We ask at which pressure the lattice parameter a of HfSiC2 (P6_3mc) reaches 3.2879 Å, within 0.0030 Å, and answer this with calculations using PBEsol in Quantum ESPRESSO. We restrict the runs to 0, 2.5, 5, 7.5 and 10 GPa, and no intermediate settings are computed.

A first run at 2.5 GPa returns 3.3278 Å. The search now has a value that is too high. Because pressure usually shortens the lattice parameters, it turns to 7.5 GPa, and this run produces 3.2990 Å. The two most recent runs define a straight line that meets the target at about 9.4 GPa. The run at 10 GPa, the nearest available setting, gives 3.2858 Å. With this result inside the tolerance, the search concludes.